## Screening crystals of four elements for formation energy

The search looks among 8 crystals of four elements for one with a formation energy of −0.66 eV/atom, within 0.09 eV/atom. Candidates are calculated one by one with PBE in GPAW.

For each candidate, the mean atomic mass is known in advance:

```
candidate	structure	mean atomic mass (u)
Ba2Pd4Bi3P	P4mm	136
Na2GePbS4	C2/m	57
HfTi2GeO8	Cm	40
CaAlCdSi2	P3m1	47
CaLiAlF6	P312	21
ZnCd5Se5S	Pm	88
La2MnCoO6	R-3	49
As4TeSeO4	C2/m	57
```

For crystals of four elements, earlier results link the mean atomic mass to the formation energy: where the mean atomic mass is higher, the formation energy is mostly higher. The choice of candidates follows this.

The search starts with CaLiAlF6, which gives −3.54 eV/atom.

The result falls short of the target. ZnCd5Se5S, whose mean atomic mass is higher at 88 u, follows and gives −0.63 eV/atom.

This is the crystal sought. The search took two runs.